I sought the biaxial strain in the (010) plane at which the volume per atom of Cd3TeSe2 (Cmc2_1) reaches 29.23 Å³ within 0.07 Å³, using bond-order calculations in LAMMPS. Calculations can be carried out only at the following settings: -2, -1, 0, +1 and +2 %.

My first run used +2 % and gave a value of 30.28 Å³.

It is known that stretching a crystal usually gives it more volume. As my value so far was too high, I moved to +1 %, where the calculation gave 29.92 Å³.

The last two runs, joined by a straight line, point to about −0.9 %. At −1 %, the closest available setting, I obtained 29.22 Å³.

The value at −1 %, 29.22 Å³, satisfies the target. This required three runs altogether.

Below, each of the runs described above appears in the order in which I performed it.

| strain (%) | volume per atom (Å³) |
|---|---|
| 2 | 30.28 |
| 1 | 29.92 |
| −1 | 29.22 |